# Tuning Sr2ZnN2 (I4/mmm) to a chosen volume per atom by varying the biaxial strain in the (001) plane

Our aim is a volume per atom of 18.809 Å³ for Sr2ZnN2 (I4/mmm), within 0.030 Å³. The setting to vary is the biaxial strain in the (001) plane, and each run is a vdW-DF-C09 calculation in SIESTA 5.4.2. Runs can be done at 0, +0.75, +1.5 and +2.25 %, but not at any setting in between or beyond.

The search begins at 0 %, with a result of 18.384 Å³.

So far the value is too low. Since stretching a crystal usually gives it more volume, the next setting to try is +1.5 %, which gives 18.817 Å³.

This lies within the tolerance, and we stop here after two runs.